This section identifies which of 8 point defects in crystals that contain iodine reaches a defect formation energy of −1.286 eV to within 0.200 eV. Each candidate is calculated in turn with PBEsol in Quantum ESPRESSO 7.5. Earlier calculations provide the outward shift of the neighbours of each candidate, listed as follows.

```json
[
  {"candidate": "CuI", "crystal structure": "zinc blende", "defect": "I vacancy, cell of 31 atoms", "mean outward shift of neighbours (Å)": 2.40},
  {"candidate": "Ca3PI3", "crystal structure": "I4_132", "defect": "P vacancy, cell of 27 atoms", "mean outward shift of neighbours (Å)": 0.08},
  {"candidate": "NaI", "crystal structure": "rock salt", "defect": "I vacancy, cell of 31 atoms", "mean outward shift of neighbours (Å)": -0.02},
  {"candidate": "InCuPI", "crystal structure": "I2_12_12_1", "defect": "P vacancy, cell of 31 atoms", "mean outward shift of neighbours (Å)": -0.09},
  {"candidate": "KI", "crystal structure": "rock salt", "defect": "K vacancy, cell of 31 atoms", "mean outward shift of neighbours (Å)": 0.07},
  {"candidate": "CsGeIBr2", "crystal structure": "Amm2", "defect": "Br-on-I antisite, cell of 30 atoms", "mean outward shift of neighbours (Å)": -0.09},
  {"candidate": "LaIO", "crystal structure": "P4/nmm", "defect": "O vacancy, cell of 23 atoms", "mean outward shift of neighbours (Å)": 0.07},
  {"candidate": "Ca2MgCdI2N2", "crystal structure": "Cmm2", "defect": "Mg-on-Cd antisite, cell of 32 atoms", "mean outward shift of neighbours (Å)": -0.17}
]
```

The choice of candidates follows a trend from earlier results for point defects in crystals that contain iodine: a larger outward shift of the neighbours mostly comes with a higher defect formation energy.

The I vacancy in CuI is calculated first and gives a defect formation energy of 2.095 eV. To lower the result, we select the P vacancy in Ca3PI3, with a smaller outward shift of the neighbours of 0.08 Å. Its value is 4.111 eV. Contrary to the rule of thumb, the P vacancy in Ca3PI3 moved the result away from the target. The outward shift of the neighbours thus does not determine the outcome alone, and the search goes on. Being above the target, the result calls for a smaller outward shift of the neighbours. The next candidate, the P vacancy in InCuPI at −0.09 Å, gives 1.206 eV. This is above the target, so a crystal with a smaller outward shift of the neighbours is next: the Mg-on-Cd antisite in Ca2MgCdI2N2, with −0.17 Å. It gives −1.279 eV. This matches the target of −1.286 eV, so the search ends with this crystal.